# A search among crystals of space group Pmmm for a chosen mean nearest-neighbour distance

The task here is to find, among 14 crystals of space group Pmmm, a crystal whose mean nearest-neighbour distance is 2.6920 Å within 0.0400 Å. Each candidate is calculated in turn with PBEsol in VASP. Before the search begins, the mean atomic mass is known for all candidates. The values are listed below.

| candidate | mean atomic mass (u) |
|---|---|
| SrCaMn2O5 | 35.29 |
| CdSn3Te3Se | 116.29 |
| Ti3NbGe4 | 65.88 |
| ZrTi2WO8 | 41.57 |
| CdCu3 | 75.76 |
| CdHg2SnSe4 | 118.52 |
| SiGeSn2Se8 | 80.83 |
| Hf2AlPt | 144.76 |
| HfCoSi2 | 73.40 |
| Ti2HgSn | 103.76 |
| HfNbW2O8 | 63.92 |
| TiTaAlRu | 89.22 |
| Ti7TaSi8 | 46.29 |
| Mn2Al4CoCu | 42.54 |

For crystals of space group Pmmm, earlier results indicate that the mean nearest-neighbour distance is mostly larger where the mean atomic mass is higher. The choice of candidates follows this trend. Starting with SrCaMn2O5, we obtain a mean nearest-neighbour distance of 2.0327 Å. Too low. Following the rule of thumb, we move to a higher mean atomic mass and calculate Ti2HgSn (103.76 u), which gives 2.9342 Å. From a straight line through the two latest results, the target should be near a mean atomic mass of 85.36 u. The nearest candidate left is TiTaAlRu, at 89.22 u, with a result of 2.6796 Å. Since the result falls within the tolerance, the search ends with this crystal.